**Searching crystals of space group P6_3/mmc for a target density of states near the Fermi level**

Question: which of 13 crystals of space group P6_3/mmc has a density of states near the Fermi level of 0.236 states/eV per atom, within 0.030 states/eV per atom? The density of states near the Fermi level is calculated one candidate at a time with optB88-vdW in VASP.

Each candidate's mean atomic mass is known in advance, as follows:

```
candidate  mean atomic mass (u)
TaNi3                        89
PtB                         103
NbMoN2                       54
AgB                          59
TaRu3                       121
TiGe                         60
Ti3Sn                        66
TaMoN2                       76
MgB                          18
TaPd3                       125
TaIr3                       189
WMoN2                        77
CoPtSi                       94
```

Earlier results for crystals of space group P6_3/mmc show that those with a higher mean atomic mass mostly have a higher density of states near the Fermi level. This guides the choice of the next candidate.

The first candidate is TaMoN2. Its density of states near the Fermi level comes out as 0.339 states/eV per atom.

The result is too high. Moving to a lower mean atomic mass, TiGe at 60 u gives 0.318 states/eV per atom.

To bring the value down, NbMoN2 is chosen for its lower mean atomic mass (54 u). Result: 0.335 states/eV per atom.

The result for NbMoN2 moved away from the target, against the rule of thumb. Mean atomic mass is not all that counts. The search continues. To bring the value down, MgB is chosen for its lower mean atomic mass (18 u). Result: 0.247 states/eV per atom.

The result is close enough to 0.236 states/eV per atom, and the search ends with this crystal.